Which of 14 crystals of space group R-3m has a volume per atom of 12.25 Å³, within 1.00 Å³? I calculated the volume per atom with r2SCAN in VASP, one candidate at a time. Each candidate's mean atomic mass was available before the search:

| candidate | mean atomic mass (u) |
|---|---|
| K4HgAs2 | 72 |
| Sr2IN | 79 |
| YSF | 47 |
| BiSb3 | 144 |
| InCu | 89 |
| ScGaN2 | 36 |
| Y4Ti3SnO14 | 38 |
| Zr3Hf4N7 | 78 |
| K2CaC2O6 | 22 |
| InAuS2 | 94 |
| K4ZnP2 | 41 |
| CaC2 | 21 |
| Mg4Zn3O7 | 29 |
| Zn2AlGa3O8 | 35 |

For crystals of space group R-3m, earlier results show a clear tendency: a higher mean atomic mass mostly comes with a larger volume per atom. I let this guide the choice.

The first candidate is Zn2AlGa3O8, and its volume per atom comes out as 10.15 Å³.

That is too low, so next comes a crystal with a higher mean atomic mass: K4ZnP2, with 41 u. It gives 34.13 Å³.

The value is too high, so the next candidate has a lower mean atomic mass: ScGaN2, at 36 u, giving 10.44 Å³.

Falling short of the target, I turned to a crystal with a higher mean atomic mass, Y4Ti3SnO14 at 38 u. It gives 12.00 Å³.

That meets the target of 12.25 Å³, so this crystal is the one.